Target: a minimum direct gap of 1.89 eV within 0.10 eV. Candidates: 10 crystals that contain aluminium. Calculations: WC, PySCF, one at a time. The geometries used here come from a relaxation with PBEsol. Known in advance, the mean atomic mass of every candidate:

```
candidate	structure	mean atomic mass (u)
AlGaIn2As4	P-42m	78.3
AlAs	zinc blende	51.0
LuAlO3	P3m1	50.0
LaAlO3	R-3c	42.8
Al2SbP	R3m	51.7
GaAlAs2	P3m1	61.6
YAl3N4	P-43m	28.2
GaAl3N4	P-43m	25.8
ScAlN2	P-4m2	25.0
TaAlPb2O6	P4/mmm	71.8
```

Earlier results for crystals that contain aluminium show that those with a higher mean atomic mass mostly have a smaller minimum direct gap. This guides the choice among the candidates.

For LuAlO3, the first candidate, the minimum direct gap is 2.63 eV. Too high, so a crystal with a higher mean atomic mass is next: GaAlAs2, with mean atomic mass 61.6 u. It gives 0.72 eV. The linear estimate for the mean atomic mass is about 54.5 u, and of the remaining candidates Al2SbP comes nearest, with 51.7 u. It gives 0.32 eV. The result for Al2SbP moved away from the target, against the rule of thumb. So mean atomic mass is not all that counts. The search continues. Since the last result is too low, the next candidate has a lower mean atomic mass: AlAs, at 51.0 u, giving 1.93 eV. This crystal is the one sought, and the search ends.